In this exercise, the strain along [001] under uniaxial stress is varied until the transverse strain of RbKNb2O6 (P4/mmm) equals −0.26 % within 0.03 %. The values are calculated with r2SCAN using the unnamed code. Only the settings -1.6, -0.8, +0.8 and +1.6 % may be used for runs. Intermediate values are not accessible.

A first calculation at −1.6 % gives a value of 0.28 %. As the value found so far is too high and a crystal that is stretched in one direction usually shrinks across it, the search continues with +0.8 %. The result at this setting is −0.13 %.

A linear estimate from the last two results places the target near +1.56 %. We therefore run at +1.6 %, the nearest setting available, and obtain −0.26 %. This lies within the tolerance of the target, and the search ends here after three runs.